Our target is a lattice parameter a of 3.9841 Å for Fe3CoNi2 (P3m1), within 0.0040 Å. We vary the share of Ni replaced by Pt and calculate each setting with SevenNet-0 in SevenNet. We restrict the search to 0, 8.33, 16.67 and 25 %, since the setup allows runs at these settings only.

We start at 0 % and get 3.9628 Å. At the outermost setting the first run gives a value that is too low. The remaining candidates all lie on one side, and the next run, with 16.67 %, gives 4.0092 Å. The last two runs define a straight line that meets the target at roughly 7.7 %. We take 8.33 %, the nearest available setting, and obtain 3.9864 Å. That meets the tolerance, and the search for 3.9841 Å ends here.